Calculations with PET-OMat-S in UPET 0.3.1 are used to locate the pressure at which the lattice parameter a of LiPtRhBi (F-43m) reaches 6.324 Å to within 0.007 Å. Runs are limited to 0, 3, 6 and 9 GPa, and no intermediate settings are available.

Starting at 0 GPa, we obtain 6.473 Å.

Physically, pressure usually shortens the lattice parameters. As the value so far is too high, the next run was made with 3 GPa, which yields 6.418 Å.

Drawing a straight line through the two most recent points gives about 8.1 GPa for the target. The closest setting we can use is 9 GPa, and it yields 6.327 Å.

The deviation from the target is now within the tolerance. In all, three runs were made.